The goal is a mean nearest-neighbour distance of 2.9183 Å for Sc2Ge2Te5 (P-3m1), within 0.0006 Å. We vary the biaxial strain in the (10-10) plane and calculate with rev-vdW-DF2 in VASP. Calculations are available only at -1.6, -0.8, 0, +0.8 and +1.6 %.

A first run at -1.6 % yields 2.8996 Å.

The value so far is too low. Since stretching a crystal usually moves its atoms apart, the next run uses -0.8 %. It gives 2.9079 Å.

The last two runs suggest, by a straight line, about +0.20 %. The closest setting we can use is 0 %. It yields 2.9164 Å.

The change was in the right direction but too small. We go further, to +0.8 %, and obtain 2.9182 Å.

The run at +0.8 % gives 2.9182 Å and meets the target.

Below, the runs appear in the order in which they were carried out.

| strain (%) | mean nearest-neighbour distance (Å) |
|---|---|
| -1.6 | 2.8996 |
| -0.8 | 2.9079 |
| 0 | 2.9164 |
| 0.8 | 2.9182 |